At which biaxial strain in its plane does the band gap of BiSbTe2S (single layer) reach 1.08 eV, within 0.03 eV? Calculations with HSE06@PBE in GPAW can answer this. These calculations start from structures that were already relaxed with PBEsol. Runs were possible at a fixed set of settings only. These were 0, +1.5, +3 and +4.5 %.

At 0 %, the calculation gives 1.21 eV.

A value that is too high at an end of the range leaves just one direction to go. So the search moves to +3 %. This run gives 0.98 eV.

A straight line through the last two runs hits the target at about +1.7 %. The nearest available setting is +1.5 %. It gives 1.15 eV.

Between +1.5 % and +3 % there are no other settings to try. Their results fall on either side of 1.08 eV, but neither is close enough. The nearer one is +1.5 %, which gives 1.15 eV. A straight line between the two results crosses the target at about +2.1 %.

The table below lists every run described above, in the order they were made.

```json
[
  {"strain (%)": 0, "band gap (eV)": 1.21},
  {"strain (%)": 3, "band gap (eV)": 0.98},
  {"strain (%)": 1.5, "band gap (eV)": 1.15}
]
```